### Search among crystals of space group Pmmm for a target density

This section searches 16 crystals of space group Pmmm for a density of 14.657 g/cm³ ± 0.300 g/cm³. Calculations use PBEsol in VASP, one candidate at a time. Known values of mean atomic mass for all candidates:

| candidate | mean atomic mass (u) |
|---|---|
| ScTaGa2 | 91.3 |
| TiNbCu2 | 67.0 |
| BaLaAu10 | 187.2 |
| NbAlCoNi | 59.4 |
| KZr2AlO6 | 34.5 |
| Mn4Fe4CO | 47.1 |
| MnNi5PdPt | 81.2 |
| Al4NiCu2Ag | 50.2 |
| RbPbI2Br | 125.3 |
| CaCuSeO | 49.6 |
| NaMgHBr2 | 41.6 |
| FeCoCuPd | 71.2 |
| Cd2Sn2TeS3 | 85.8 |
| TaNbO5 | 50.6 |
| ZrHfTi2O8 | 41.1 |
| Al4NiPt2Ru | 82.2 |

In earlier results for crystals of space group Pmmm, mean atomic mass and density mostly rise together: a higher mean atomic mass means a higher density. This informs which candidate is tried. For NbAlCoNi, the first candidate, the calculation gives 7.674 g/cm³. The result falls short of the target. The next choice, RbPbI2Br, has a higher mean atomic mass of 125.3 u and gives 4.825 g/cm³. For RbPbI2Br, the deviation from the target increased despite the trend in mean atomic mass. The rule of thumb does not hold in every case. Since the value is below the target, BaLaAu10 is chosen for its higher mean atomic mass (187.2 u). Result: 14.576 g/cm³. The result matches 14.657 g/cm³, so this crystal is the one sought. The search ends after three runs.